### A search over the biaxial strain in the (010) plane for a target mean nearest-neighbour distance of Hf3NiSi4 (Pm)

The target is a mean nearest-neighbour distance of 2.493 Å for Hf3NiSi4 (Pm), with a tolerance of 0.001 Å. The setting to be varied is the biaxial strain in the (010) plane. All runs use PBE in CP2K. Runs are possible at 0, +0.75, +1.5 and +2.25 %, and at no other setting.

The search starts at 0 %, which gives 2.483 Å. So far the result is too low. It is known that stretching a crystal usually moves its atoms apart. The search therefore moves to +0.75 %. The value there is 2.486 Å. The last two runs define a straight line. It meets the target at roughly +2.50 %. The closest setting available is +2.25 %, with a result of 2.493 Å. The run at +2.25 % gives 2.493 Å, which meets the target of 2.493 Å. This required three runs.